The question here is which pressure gives V2O3 (R-3m) a density of states near the Fermi level of 0.426 states/eV per atom, within 0.004 states/eV per atom, and we settled it with PBEsol calculations in GPAW. Calculations are available only at 0, 2, 4 and 8 GPa, so the answer is limited to these settings.

The search began at 8 GPa, where the value is 0.335 states/eV per atom. With the first run at an extreme setting giving too low a value, there was only one way to go, and 2 GPa was run next, giving 0.387 states/eV per atom. That step went the right way but not far enough, so we moved further to 0 GPa, which gives 0.424 states/eV per atom. That is close enough to the target, 0.426 states/eV per atom, and the search stops here after three runs.